For Al2Rh (P4/mmm), the shear strain between [100] and [001] is sought at which the minimum optical phonon frequency comes to 168.0 cm⁻¹ (within 1.0 cm⁻¹). Calculations with PBE in CP2K were used for this. The available settings are limited to 0, +2.25, +4.5 and +6.75 %.

Starting at 0 %, the result is 179.1 cm⁻¹.

The first run was made at an extreme of the available settings, and its result was too high. Only settings on one side therefore remain, so +2.25 % was tried next. This gave 175.9 cm⁻¹.

From a straight line through the two most recent results, the target should be met near +7.8 %. The run was made at +6.75 %, the nearest possible setting, giving 157.6 cm⁻¹.

The linear estimate based on the last two points is about +4.2 %. Since +4.5 % is the nearest setting that can be used, it was run next and yields 168.3 cm⁻¹.

The target of 168.0 cm⁻¹ is thus met within tolerance, and the search stops here.